Let us find the biaxial strain in the (0001) plane at which Ga2O3 (R-3c) reaches an in-plane stress of 3.0 GPa, to within 0.7 GPa. We try settings one at a time, calculating each with MACE at the MACE-MPA-0 level. Only the settings -1.6, -0.8, +0.8 and +1.6 % are open to us, so we work with these.

At -0.8 %, the first calculation gives -3.4 GPa.

With the result too low, we use a piece of physics: more stretching needs more tensile stress. That puts the next setting at +0.8 %, and the calculation gives 3.2 GPa.

That is close enough to the target of 3.0 GPa, and we can stop.